**Solving for biaxial strain in the plane normal to [001] at a prescribed volume per atom of SiC (wurtzite)**

Target: a volume per atom of 9.78 Å³ within 0.02 Å³ for SiC (wurtzite). Variable: biaxial strain in the plane normal to [001]. Calculations: LDA, the unnamed code. Restriction: the setting is limited to -3, -2.4, -1.8, -1.2, -0.6 and 0 %.

Starting at -3 %: 9.61 Å³. Result so far: too low. Known relation: stretching a crystal usually gives it more volume. Next setting accordingly: -2.4 %. Value: 9.72 Å³. The last two runs, joined by a straight line, put the target near -2.07 %. Run at -1.8 %, the closest available: 9.82 Å³. The target 9.78 Å³ falls between the results for -2.4 % and -1.8 %, which are adjacent settings. Both miss the tolerance. Closest: -1.8 %, at 9.82 Å³. A straight line between the two results crosses the target near -2.04 %.

The following table gives every run above, in chronological order.

| strain (%) | volume per atom (Å³) |
|---|---|
| -3 | 9.61 |
| -2.4 | 9.72 |
| -1.8 | 9.82 |